# Selecting among crystals of three elements a crystal with a chosen Debye temperature

This section shows how to search a set of 8 crystals of three elements for a Debye temperature of 899 K, within 8 K. The Debye temperature of each candidate is calculated in turn with PBE+D4 in VASP 6.6.1.

The following table gives the volume per atom for every candidate. These values were obtained in earlier calculations.

| candidate | volume per atom (Å³) |
|---|---|
| Al5AuS8 (F-43m) | 18.1 |
| Al3InP4 (P-43m) | 21.4 |
| Li2MgO2 (P-3m1) | 8.6 |
| Ba4TeSe3 (Pm-3m) | 37.6 |
| InAlSb2 (P-4m2) | 31.8 |
| AlInP2 (P-4m2) | 22.7 |
| AlIn3P4 (P-43m) | 24.1 |
| GaInP2 (P-4m2) | 22.7 |

Earlier results for crystals of three elements show that those with a larger volume per atom mostly have a lower Debye temperature. We use this trend to guide our choice.

For the first run we choose AlIn3P4, and obtain 326 K.

The result falls short of the target. Following the rule of thumb, we move to a smaller volume per atom and calculate Li2MgO2, whose volume per atom is 8.6 Å³. The result is 899 K.

With this result we have found the crystal we were looking for, and no further candidates need to be examined.